Density of As2H2C9S2Cl2 (P-1) as a function of pressure

The question considered here is at which pressure the density of As2H2C9S2Cl2 (P-1) reaches 2.63 g/cm³, to within 0.01 g/cm³. It is answered by calculations with SCAN+rVV10 in VASP. Only the settings 0, 0.5, 1 and 2 GPa are accessible to calculation.

The initial run is made at 0 GPa. It gives 2.45 g/cm³. The next run uses 1 GPa and gives 2.63 g/cm³. This setting was chosen because the value so far was too low, and pressure raises the density. This value lies within the tolerance, so no further runs are needed.